## What biaxial strain in the (0001) plane brings WSe2 (P6_3/mmc) to the wanted mean nearest-neighbour distance

We look for the biaxial strain in the (0001) plane that brings the mean nearest-neighbour distance of WSe2 (P6_3/mmc) to 2.5440 Å, allowing a deviation of 0.0010 Å. Each run uses PET-MAD-S 1.6+D3(BJ) in UPET. Runs are possible at 0, +1, +2 and +3 % and at no other setting.

We start at 0 %. The result is 2.5288 Å. It is known that stretching a crystal usually moves its atoms apart. Since the value so far is too low, this points the search toward +1 %, and that setting gives 2.5359 Å. A straight line through the last two runs reaches the target at about +2.1 %. The nearest available setting is +2 %, which gives 2.5435 Å. This meets the target of 2.5440 Å within the tolerance, and the search ends.